Among 16 films that contain palladium, we looked for a crystal whose net spin moment per atom came to 0.52 μB, to within 0.06 μB, running PBE in SIESTA for one candidate at a time. Here is the density of states near the Fermi level for each candidate, as known from earlier calculations.

```
candidate        crystal structure                     film  DOS within 0.2 eV of the Fermi level (states/eV per atom)
FePd3(100)                    Pmmn                    8.9 Å                                                       0.80
CoNi2Pd(010)                  C2/m                    7.8 Å                                                       1.39
Fe3Co2Pd(100)                 Cmmm                    8.0 Å                                                       0.88
FeCo2Pd(110)                  P4mm                    7.5 Å                                                       0.93
Ni3Pd(100)                    Pmmn                    6.3 Å                                                       2.07
Fe2CoPd(110)                P4/mmm                    3.9 Å                                                       0.84
Co2PdPt(110)                  Pmmm                    8.7 Å                                                       1.25
NiPd(11-20)                   R-3m                    6.7 Å                                                       1.66
Co2Pd3(001)                      –  10 Å, Co at the surface                                                       1.26
NiPdPt2(110)                  Pmmm                    6.7 Å                                                       1.77
Co2Pd(10-10)             CdI2 type                    4.6 Å                                                       1.01
FePd(11-20)                   R-3m                    8.2 Å                                                       0.87
CoNiPd(11-20)                 P3m1                    5.3 Å                                                       1.24
CoPd(10-10)                   R-3m                    4.6 Å                                                       1.34
Ni4Pd(10-11)                  R-3m                    8.9 Å                                                       1.66
Co2PdRuSi4(100)                  –   9 Å, Pd at the surface                                                       0.69
```

Earlier results for films that contain palladium showed that those with a higher density of states near the Fermi level mostly had a smaller net spin moment per atom. We used that to guide the choice.

We picked FeCo2Pd(110) to start with, and it came out at 1.71 μB.

With the result above the target, we chose NiPdPt2(110), which had a higher density of states near the Fermi level at 1.77 states/eV per atom, and got 0.50 μB.

That result met the target, and we were done after two runs.